## Search for the biaxial strain in the (10-10) plane that gives Mg3Cd3Te5Se (P3m1) the wanted volume per atom

Calculations with PBEsol (VASP) were used to establish which biaxial strain in the (10-10) plane brings the volume per atom of Mg3Cd3Te5Se (P3m1) to 33.44 Å³, with a tolerance of 0.06 Å³. At 0, +1.2, +2.4 and +3.6 %, and at no other setting, runs could be performed.

A value of 32.71 Å³ is obtained in the first run, at 0 %. Because stretching a crystal usually gives it more volume, a result that is too low points to +2.4 % as the next setting. That run gives 33.45 Å³. The result meets the target of 33.44 Å³ within the tolerance, which ends the search. Exactly 33.44 Å³ would correspond to about +2.37 %, as interpolation between the runs shows.